Using SIESTA with PBEsol+D3, we calculate the ionisation energy of 9 films with (010) faces one at a time until one comes within 0.1 eV of 5.5 eV. Before these calculations, all structures were relaxed with PBEsol.

For reference, the following table lists the band gap of each candidate, taken from earlier calculations.

| candidate | crystal structure | film | band gap (eV) |
|---|---|---|---|
| Si2GeN4(010) | P2_1/m | 4.4 Å | 0.66 |
| MgZnCd2S4(010) | Cm | 8.0 Å | 2.54 |
| LiC(010) | Immm | 12.1 Å | 2.66 |
| CaPbF4(010) | P2_1/m | 7.5 Å | 4.69 |
| MgCd3S4(010) | P2_1/m | 3.8 Å | 1.36 |
| Al5As4P(010) | Cm | 8.0 Å | 1.10 |
| LiInF4(010) | Pbcn | 11.7 Å | 3.07 |
| Na2ZnSnO4(010) | C2/m | 7.9 Å | 0.62 |
| NaLiAl2Se4(010) | C222_1 | 9.6 Å | 1.14 |

Looking at earlier results for films with (010) faces, a larger band gap usually comes with a higher ionisation energy. The search makes use of this.

1. We begin with LiInF4(010), whose ionisation energy comes out as 9.2 eV.
2. The last result is too high, which points to a crystal with a smaller band gap. For Na2ZnSnO4(010), with 0.62 eV, we get 4.2 eV.
3. A linear estimate from the last two results points to a band gap near 1.26 eV. The nearest remaining candidate is MgCd3S4(010), at 1.36 eV, which yields 5.5 eV.

That makes it the crystal the search was after, and it ends after three runs.